The aim is to find the biaxial strain in the (10-10) plane that brings the volume per atom of AlBAsN (R3m) to 12.707 Å³, within 0.020 Å³. This is done by a sequence of calculations with r2SCAN in VASP 6.6.1. The settings open to calculation are restricted to 0, +0.8, +1.6 and +2.4 %.

At 0 %, the first run yields 12.387 Å³.

The value obtained so far is too low. Since stretching a crystal usually gives it more volume, the next run is made at +1.6 %, which gives 12.716 Å³.

The deviation from the target of 12.707 Å³ is within the tolerance, so the search stops here, after two runs in all.